The candidates are 10 crystals of space group R-3m. The goal is a minimum optical phonon frequency of 67.68 cm⁻¹, within 3.00 cm⁻¹. We calculate the minimum optical phonon frequency of one candidate after another, with PBEsol in VASP. Earlier calculations give the bulk modulus of each candidate. The table lists them.

```
candidate  bulk modulus (GPa)
RbLaS2                     41
Ga2AsP                     90
LuZrN2                    229
PbSnS2                     60
CsYTe2                     30
PtGeO2                    164
Ta2Al3Ni                  181
NaYO2                      88
InCu3O2                    58
TlBiTe2                    35
```

Among crystals of space group R-3m, earlier results link bulk modulus and minimum optical phonon frequency. A higher bulk modulus mostly means a higher minimum optical phonon frequency. We pick candidates on that basis.

Start with NaYO2. The result is 131.72 cm⁻¹. That is too high. So a crystal with a lower bulk modulus is next: CsYTe2, with 30 GPa. It gives 53.37 cm⁻¹. Draw a straight line through the last two results. It meets the target at a bulk modulus of about 41 GPa. So we try RbLaS2, whose bulk modulus is 41 GPa. It gives 69.01 cm⁻¹. This crystal matches the target. The search ends.